Which of these 8 crystals that contain magnesium comes to a shear modulus of 114 GPa within 1 GPa? Candidates are taken one at a time, with PBEsol calculations in VASP.

From earlier work, the formation energy of each candidate is as follows.

| candidate | structure | formation energy (eV/atom) |
|---|---|---|
| Mg4ZnO5 | I4/m | −2.5415 |
| MgTaO3 | cubic perovskite | −2.3338 |
| Li2MgPb | Heusler | −0.2919 |
| MgCdTe2 | P3m1 | −0.5970 |
| SrMg2ZnIn | I4mm | −0.2300 |
| Ba3MgS4 | Pm-3m | −1.7741 |
| MgCd3Se2S2 | R3m | −0.7646 |
| MgPb2Se3 | P-3m1 | −0.7455 |

Previous results suggest that, for crystals that contain magnesium, the shear modulus is mostly lower where the formation energy is higher. Candidates are picked with this in mind.

1. The first candidate is Li2MgPb, and its shear modulus comes out as 20 GPa.
2. Since that is too low, MgTaO3 is run next for its lower formation energy (−2.3338 eV/atom). It gives 46 GPa.
3. Too low. Moving to a lower formation energy, we try Mg4ZnO5 (−2.5415 eV/atom), which gives 113 GPa.

This crystal is the one sought, and the search ends.